## Which of the crystals of two elements has the wanted density

We look among 15 crystals of two elements for one with a density of 14.55 g/cm³, within 0.40 g/cm³. Each candidate is calculated separately with MACE-MPA-0 in MACE. Below is the mean atomic mass of each candidate, known before the search starts.

| candidate | structure | mean atomic mass (u) |
|---|---|---|
| Ni3Ge | Cu3Au type | 62.18 |
| GeSn | Pm | 95.67 |
| Pd2Pt | CdI2 type | 135.97 |
| FeNi3 | I4/mmm | 57.98 |
| PdAs2 | Pa-3 | 85.42 |
| CaH2 | rutile | 14.03 |
| BiS2 | C2/m | 91.03 |
| Si9Ge | I-4m2 | 32.54 |
| Mg5Pb | R32 | 54.79 |
| Ga2Te3 | Imm2 | 104.45 |
| AlNi | Cmcm | 42.84 |
| Ge5Sn7 | P3m1 | 99.51 |
| CO2 | C222_1 | 14.67 |
| MnAu | CsCl type | 125.95 |
| Sn7C | Cm | 105.37 |

Previous results for crystals of two elements indicate that the density is mostly higher when the mean atomic mass is higher. That helps us choose among the candidates.

The first calculation, for Ni3Ge, gives 9.03 g/cm³.

As the value falls short of the target, the next candidate is chosen with a higher mean atomic mass. This is MnAu (125.95 u), which yields 12.57 g/cm³.

The result is below target, so Pd2Pt, with a higher mean atomic mass of 135.97 u, is next. It gives 14.58 g/cm³.

That makes it the crystal we set out to find.